The objective is to find, among 12 crystals of space group P-1, a crystal whose mean nearest-neighbour distance is 1.97 Å within 0.05 Å. Each candidate is calculated separately with PBEsol in Quantum ESPRESSO. For all candidates, the mean atomic mass is available in advance, as given in the following table.

| candidate | mean atomic mass (u) |
|---|---|
| ScTaO4 | 48.32 |
| V2GaBiO8 | 42.38 |
| Li2W2O7 | 44.87 |
| NaV4SbO12 | 30.03 |
| Ba3Ge2B6O16 | 32.52 |
| Ca4HfN4 | 43.87 |
| ZrHfTi2O8 | 41.12 |
| Zn2PHO5 | 26.97 |
| Ca4ZrHf3Te12 | 115.91 |
| CaC2 | 21.37 |
| ZnCd3Se4O12 | 45.52 |
| Ca4Zr3HfTe12 | 107.18 |

Previous results for crystals of space group P-1 suggest that a higher mean atomic mass is mostly accompanied by a larger mean nearest-neighbour distance. The next candidate is chosen on this basis.

A first calculation, for Ca4ZrHf3Te12, gives 2.90 Å.

To lower the result, the next crystal has a lower mean atomic mass: ScTaO4, at 48.32 u. Its calculation gives 1.98 Å.

The crystal sought has thus been found after two runs.